This search looks for the biaxial strain in the (0001) plane at which the strain normal to the plane of B2PN (R3m) comes to -0.242 %, to within 0.050 %. GFN1-xTB calculations, run in tblite. Runs are possible only at -1.5, -0.75, +0.75 and +1.5 %.

Run 1: +1.5 %, result -0.496 %. As a crystal that is stretched in a plane usually gets thinner across it, a value that is too low calls for a step toward +0.75 %. That run gives -0.240 %. The target is met within tolerance after two runs. No further runs. An interpolation puts exactly -0.242 % at roughly +0.756 %.